A search was made for the biaxial strain in the (001) plane that brought the in-plane stress of Cr3Rh (Pm-3n) to 3.9 GPa, within 0.4 GPa, using calculations with r2SCAN in VASP. Only the settings -1, -0.5, +0.5 and +1 % were accessible to the calculations.

The initial setting was −0.5 %, for which −2.6 GPa was obtained. The current value was too low, and because more stretching needs more tensile stress, the search turned to the side this implied. At +1 % the result was 4.7 GPa. The results at −0.5 % and +1 % bracketed the target. A run at +0.5 %, which lay between them, gave 2.5 GPa. The search ended without a setting inside the tolerance. Results at the adjacent settings +0.5 % and +1 % bracketed the target of 3.9 GPa, with +1 % the closer at 4.7 GPa. Interpolating linearly, the target would have been reached at roughly +0.82 %.